Here's a search through 16 crystals of three elements for a band gap of 0.98 eV (tolerance 0.20 eV). Each band gap is a PBE+D3(BJ) calculation in VASP, done one candidate at a time. Known mean atomic mass for all candidates:

```json
[
  {"candidate": "WBr2Cl2", "structure": "Cmmm", "mean atomic mass (u)": 82.9},
  {"candidate": "BeC2F2", "structure": "P-3m1", "mean atomic mass (u)": 14.2},
  {"candidate": "RbZnH3", "structure": "cubic perovskite", "mean atomic mass (u)": 30.8},
  {"candidate": "Ga8Se5S3", "structure": "Pm", "mean atomic mass (u)": 65.6},
  {"candidate": "CaPt4S8", "structure": "P3m1", "mean atomic mass (u)": 82.8},
  {"candidate": "Sn5Se4S6", "structure": "P1", "mean atomic mass (u)": 73.5},
  {"candidate": "ZnW2Br4", "structure": "P-3m1", "mean atomic mass (u)": 107.5},
  {"candidate": "H18SO8", "structure": "P1", "mean atomic mass (u)": 6.6},
  {"candidate": "H8SO6", "structure": "P1", "mean atomic mass (u)": 9.1},
  {"candidate": "Be2TeS2", "structure": "P-4m2", "mean atomic mass (u)": 41.9},
  {"candidate": "H4CO", "structure": "P1", "mean atomic mass (u)": 5.3},
  {"candidate": "KPt4S8", "structure": "P-3m1", "mean atomic mass (u)": 82.8},
  {"candidate": "H3C2N", "structure": "P2_1/c", "mean atomic mass (u)": 6.8},
  {"candidate": "H4C2O", "structure": "P2_1/c", "mean atomic mass (u)": 6.3},
  {"candidate": "H2C3Br", "structure": "P2_1/c", "mean atomic mass (u)": 19.7},
  {"candidate": "CsHS", "structure": "I4/m", "mean atomic mass (u)": 55.3}
]
```

What helps here is that, in earlier results for crystals of three elements, a higher mean atomic mass has mostly come with a smaller band gap. So the mean atomic mass can guide which one to check.

1. WBr2Cl2 comes first, at 0.00 eV.
2. That's too low, so next is a crystal with a lower mean atomic mass: Ga8Se5S3, at 65.6 u. It gives 1.12 eV.

This crystal fits 0.98 eV, which means the search is over after two runs.